Finding the strain along [1-100] under uniaxial stress that gives ScSbTeSe2 (R3m) the wanted volume per atom

We look for the strain along [1-100] under uniaxial stress that gives ScSbTeSe2 (R3m) a volume per atom of 26.31 Å³, within 0.01 Å³. Each run is a PBE+D3(BJ) calculation in VASP 6.6.1. The available settings are 0, +0.75, +1.5 and +2.25 %. No other values can be used.

First we calculate at 0 %. This gives 26.22 Å³. The value so far is too low. Since stretching a crystal usually gives it more volume, we move to +0.75 %. It gives 26.31 Å³. This lies within the tolerance. The search took two runs.